Setting the biaxial strain in the (110) plane to match a wanted minimum direct gap for SiO2 (I-42d)

This search looks for the biaxial strain in the (110) plane that brings the minimum direct gap of SiO2 (I-42d) to 5.697 eV within 0.020 eV, using the unnamed plane-wave code with PBEsol. Calculations are possible at 0, +1.5, +3 and +4.5 %, and at no other settings.

To begin, we calculate at 0 %. The result is 5.814 eV. With the first run at the end of the range already too high, every remaining candidate lies on one side. The workflow picks +3 % and obtains 5.588 eV. A straight line through the last two runs reaches the target at about +1.6 %. The nearest available setting is +1.5 %, which gives 5.707 eV. The result falls within the tolerance, which completes the search.

For reference, here are all of the runs from this section in the order they were made.

```json
[
  {"strain (%)": 0, "minimum direct gap (eV)": 5.814},
  {"strain (%)": 3, "minimum direct gap (eV)": 5.588},
  {"strain (%)": 1.5, "minimum direct gap (eV)": 5.707}
]
```